For Co3Pt2W5 (P4/mmm), the shear strain between [001] and [100] was sought at which the mean nearest-neighbour distance equalled 2.6333 Å to within 0.0010 Å. All runs used PBE in VASP 6.6.1. Runs were possible only at 0, +1.5, +3 and +4.5 %.

A first calculation at +4.5 % returned 2.6176 Å. The search started from an end setting, where the value was found to be too low. This left settings on one side only. +3 % followed and yielded 2.6258 Å. The last two runs, joined by a straight line, indicated about +1.6 %. At +1.5 %, the closest available, the result was 2.6338 Å. This satisfied the target value, 2.6333 Å, within the tolerance. The search was stopped after three runs.

A complete log of the runs, in order of execution, follows.

| strain (%) | mean nearest-neighbour distance (Å) |
|---|---|
| 4.5 | 2.6176 |
| 3 | 2.6258 |
| 1.5 | 2.6338 |